Finding the pressure at which Al3In3P2N4 (P3m1) reaches a given lattice parameter c

We wish to determine the pressure for which Al3In3P2N4 (P3m1) has a lattice parameter c of 17.79 Å, allowing a tolerance of 0.01 Å. Each trial is a calculation with MACE-MPA-0, carried out in MACE. Runs may be carried out at 0, 3, 6 and 9 GPa, and at no other settings.

Starting at 0 GPa, we obtain 17.95 Å.

Because pressure usually shortens the lattice parameters, a result that is too high tells us on which side of the current setting to look. The next run uses 3 GPa and yields 17.88 Å.

Drawing a straight line through the two most recent points, we expect the target at roughly 6.9 GPa. The closest setting we can use is 6 GPa. It gives 17.83 Å.

From a linear estimate based on the last two runs, the target should be reached at about 8.4 GPa. The run at 9 GPa, the nearest possible setting, gives 17.79 Å.

This value is close enough to 17.79 Å, and the search is complete after four runs.